At which strain along [1-100] under uniaxial stress does the uniaxial stress of ZrHfCN (P3m1) reach -5.046 GPa, within 1.000 GPa? To answer this, we ran PBEsol calculations in VASP. Runs exist for -2.4, -1.2, +1.2 and +2.4 % and for no other settings.

We start at +2.4 %, which gives 9.754 GPa. The value so far is too high. Since more stretching needs more tensile stress, the next setting to try is +1.2 %, which gives 5.002 GPa.

A straight line through the last two runs reaches the target at about -1.3 %. The nearest available setting is -1.2 %, which gives -5.111 GPa. That counts as a match for the target, and the search ends here after three runs.